The goal is a density of 7.255 g/cm³, within 0.300 g/cm³, and the candidates are 10 crystals that contain carbon. Calculations with PET-OMAD-S in UPET are done for one candidate at a time.

The table below lists the mean atomic mass of each candidate, which is already known.

| candidate | structure | mean atomic mass (u) |
|---|---|---|
| Nb5Al2C3 | R-3m | 55 |
| Ca2YPC | P4/mmm | 42 |
| Ti4WC5 | R-3m | 44 |
| TiTaC | Imma | 80 |
| Ta4BC | P4/nbm | 124 |
| TaWSi2C4 | I-4 | 59 |
| Ta6SiC5 | C2/m | 98 |
| Nb2V2CN3 | P4mm | 43 |
| Nb6WC2N5 | P3m1 | 60 |
| TiNbC | P3m1 | 51 |

In earlier results for crystals that contain carbon, the mean atomic mass and the density mostly rise together, so that a higher mean atomic mass tends to mean a higher density. The candidates are picked with this in mind.

First, TiTaC is calculated, giving 9.983 g/cm³.

Since the value is too high, the next choice is Nb6WC2N5, with a lower mean atomic mass of 60 u. The result is 9.216 g/cm³.

This is too high, so the next candidate has a lower mean atomic mass: Ti4WC5, whose mean atomic mass is 44 u. It gives 7.277 g/cm³.

This is the crystal the search was looking for.